Lattice parameter c of SiGeSn2 (Pmm2) against share of Sn replaced by Pb, aiming for a target value

For SiGeSn2 (Pmm2), at which share of Sn replaced by Pb does the lattice parameter c come to 6.7042 Å within 0.0200 Å? This is settled by LDA calculations in the unnamed code. Worth bearing in mind that runs are limited to 0, 25, 50, 75 and 100 %.

Starting at 50 %, the result is 6.2945 Å. That is too low, and one run does not show which way to go, so a second run is made at 0 %. It gives 6.0438 Å. The last step went the wrong way, so the next run is at 100 %, on the other side. It gives 6.7597 Å. Between 50 % and 100 % the value passes the target, so 75 % is tried next. Result: 6.6433 Å. Neither 75 % nor 100 % is close enough, although 6.7042 Å lies between their results and no setting exists in between. The nearer of the two is 100 %, at 6.7597 Å. A linear estimate gives roughly 88 % for the target.